I was looking for one among 15 crystals of two elements with a longitudinal speed of sound of 11.4 km/s, to within 0.3 km/s. Each candidate was calculated in turn in CP2K 2026.2 using PBE+D4.

The mean atomic mass of each candidate was already known and is listed below.

| candidate | structure | mean atomic mass (u) |
|---|---|---|
| CuCl | wurtzite | 49.50 |
| InP | wurtzite | 72.90 |
| Li2Se | antifluorite | 30.95 |
| InN | zinc blende | 64.41 |
| CdTe | zinc blende | 120.00 |
| InP | zinc blende | 72.90 |
| GaSb | zinc blende | 95.74 |
| AlSb | zinc blende | 74.37 |
| CuI | wurtzite | 95.22 |
| BP | wurtzite | 20.89 |
| InP | rock salt | 72.90 |
| SiC | R-3m | 20.05 |
| InBi | Pmmn | 161.90 |
| MgH2 | rutile | 8.77 |
| GaP | rock salt | 50.35 |

Among crystals of two elements, earlier results showed mean atomic mass and longitudinal speed of sound mostly moving in opposite directions: a higher mean atomic mass usually meant a lower longitudinal speed of sound. This guided the choice.

The first candidate was GaP, and its longitudinal speed of sound came out as 5.4 km/s. Since the value was too low, I went for SiC, with a lower mean atomic mass of 20.05 u. It came out at 11.8 km/s. From a linear estimate based on the last two results, the target corresponded to a mean atomic mass of roughly 21.94 u. The closest remaining candidate was BP, at 20.89 u, which gave 11.4 km/s. The result was within the tolerance, so the search among the crystals ended here after three runs.